What biaxial strain in the (001) plane gives MnZnSe2 (C2/m) the strain normal to the plane we want?

The aim is to find the biaxial strain in the (001) plane that gives MnZnSe2 (C2/m) a strain normal to the plane of -0.989 %, within 0.200 %. This is worked out with a series of calculations using PBEsol in GPAW 26.7.0. Only -2, -1, +1 and +2 % are available as settings for the runs.

A first calculation at -1 % yields 0.968 %. The value so far is too high. Since a crystal that is stretched in a plane usually gets thinner across it, the next setting to try is +1 %, which gives -0.984 %. This meets the target of -0.989 % within the tolerance, so no further runs are needed. In all, the search took two runs.